### Crystals of space group P3m1: picking a crystal with the desired density

Among 12 crystals of space group P3m1, I looked for one with a density of 4.85 g/cm³ to within 0.30 g/cm³, running PBEsol in the unnamed code on one candidate after the other.

The mean atomic mass is already known for every candidate and is listed below.

| candidate | mean atomic mass (u) |
|---|---|
| AlGaIn4As6 | 83.79 |
| WSiGe2O8 | 40.43 |
| Co3Ni4Si4 | 47.63 |
| MgHg2Te3 | 134.71 |
| TiNb4CN4 | 48.75 |
| CuAuPdSn2 | 120.87 |
| InCuPd2 | 97.80 |
| AlB5N6 | 13.76 |
| Cd2H2BrClO2 | 46.77 |
| Ga3SbAsN | 69.98 |
| ScAlIn4N6 | 51.27 |
| Hg4TeSe2S | 140.00 |

Earlier results for crystals of space group P3m1 show that those with a higher mean atomic mass mostly have a higher density. That guides the choice of the next candidate.

1. I started with TiNb4CN4 and got a density of 7.67 g/cm³.
2. That is too high, so the next pick has a lower mean atomic mass: AlB5N6, with 13.76 u. It gives 3.46 g/cm³.
3. A linear estimate from the last two points places the target near a mean atomic mass of 25.31 u. The nearest candidate left is WSiGe2O8 (40.43 u), which gives 3.05 g/cm³.
4. The result for WSiGe2O8 moved away from the target, against the rule of thumb, so the mean atomic mass is not all that matters here. The search goes on. Since the value falls short, a candidate with a higher mean atomic mass comes next. That is Co3Ni4Si4 (47.63 u), which gives 7.18 g/cm³.
5. The result is above the target, so I moved to a crystal with a lower mean atomic mass, namely Cd2H2BrClO2 at 46.77 u. It gives 5.05 g/cm³.

That result is within the tolerance of the target, so this is the crystal the search was after.